## Tuning the minimum direct gap of Ga2SeS (single layer) by biaxial strain in its plane

We want the biaxial strain in its plane at which Ga2SeS (single layer) has a minimum direct gap of 1.3 eV, with a tolerance of 0.1 eV. Each run is a PBE calculation in VASP 6.6.1. The available settings are 0, +1.5, +3 and +4.5 %. Values between them cannot be run.

At 0 %, the first run gives 2.1 eV. The result of the first run, made at the edge of the range of settings, was above the target. This leaves settings on one side only. Of these, +3 % is run next, with the result 1.6 eV. The linear estimate from the last two runs is about +4.8 %. At +4.5 %, the nearest available setting, the result is 1.3 eV. The value is close enough to the target of 1.3 eV, so no further run is needed.

Here are all the runs from the steps above, in the order in which they were made.

| strain (%) | minimum direct gap (eV) |
|---|---|
| 0 | 2.1 |
| 3 | 1.6 |
| 4.5 | 1.3 |